The aim was to find which of 11 crystals that contain mercury had an elastic constant C33 of 46 GPa, within 4 GPa. The elastic constant C33 was calculated for one candidate at a time with PBE in SIESTA 5.4.2. Earlier calculations had already given the volume per atom of every candidate. These values are listed below.

| candidate | volume per atom (Å³) |
|---|---|
| BaHgS2 (R-3m) | 39.7 |
| NaHgP (P4/nmm) | 22.5 |
| HgRu2Si (P4/mmm) | 15.1 |
| ZnHgSe2 (P3m1) | 27.9 |
| Ga2HgSe4 (I-4) | 27.4 |
| Ga2HgS4 (I-4) | 23.8 |
| Ga2HgTe4 (I-4) | 33.9 |
| MgHgNF (P3m1) | 16.7 |
| BaHgO2 (R-3m) | 24.3 |
| HgSe (wurtzite) | 29.8 |
| HgCdTe2 (R3m) | 36.6 |

Among crystals that contain mercury, earlier results had shown that the elastic constant C33 was mostly lower where the volume per atom was larger. The candidates were picked with this in mind. The calculation for NaHgP, taken first, gave 70 GPa. The value was above the target. A larger volume per atom was needed, and Ga2HgS4, at 23.8 Å³, gave 54 GPa. This was too high, so a crystal with a larger volume per atom came next: BaHgO2, whose volume per atom was 24.3 Å³. It gave 133 GPa. Against the rule of thumb, BaHgO2 took the result further from the target. The volume per atom was clearly not the only factor, and the search continued. Being too high, the result pointed to a larger volume per atom. Ga2HgTe4 (33.9 Å³) was calculated next and gave 44 GPa. That result was within the tolerance, and the search among the crystals ended with this one.